I look for a maximum zone-centre phonon frequency without LO shift of 454.38 cm⁻¹, within 10.00 cm⁻¹, among 13 crystals that contain mercury. Each candidate is calculated separately with PET-MAD-S 1.6 in UPET 0.3.1. The bulk modulus of every candidate is already known from earlier calculations. I list them here.

\begin{tabular}{lrr}
\hline
candidate & structure & bulk modulus (GPa) \\
\hline
ZnHgS2 & P4/mmm & 83 \\
MgHg7Se2S6 & P3m1 & 52 \\
BeHgS2 & P4/mmm & 87 \\
Hg3SnTe2Se2 & Pmmm & 53 \\
Zn5HgTe3S3 & P3m1 & 55 \\
MgBeHg2Te4 & P3m1 & 41 \\
Hg6Te5S & P-4m2 & 41 \\
ZnHg4S5 & R3m & 57 \\
Cu2HgSiS4 & I-4 & 74 \\
CsHg4As3 & P4/mmm & 24 \\
Zn2HgTe2Se & P3m1 & 46 \\
Mg3Hg3Te4Se2 & P3m1 & 41 \\
Sr4CdHgGe2 & R-3m & 34 \\
\hline
\end{tabular}

I rely on a trend seen in earlier results for crystals that contain mercury: a higher bulk modulus usually means a higher maximum zone-centre phonon frequency without LO shift. First candidate: Mg3Hg3Te4Se2. Result: 292.59 cm⁻¹. Below target. The next choice is Cu2HgSiS4, with a higher bulk modulus of 74 GPa, giving 457.80 cm⁻¹. That matches 454.38 cm⁻¹, so the search ends here.